## Setting the uniaxial stress of SiO2 (Fd-3m) by strain along [001] under uniaxial stress

At what strain along [001] under uniaxial stress does the uniaxial stress of SiO2 (Fd-3m) come to -0.79 GPa, to within 0.20 GPa? I looked for it with PBE, run in Quantum ESPRESSO. Any run would have to use one of -2.4, -1.2, +1.2 and +2.4 %.

Starting at +1.2 %, I got 1.00 GPa. The current value is too high. The relevant fact here is that more stretching needs more tensile stress. Following it, the next setting is -1.2 %. That run gives -0.91 GPa. This one is within the tolerance. The search is finished.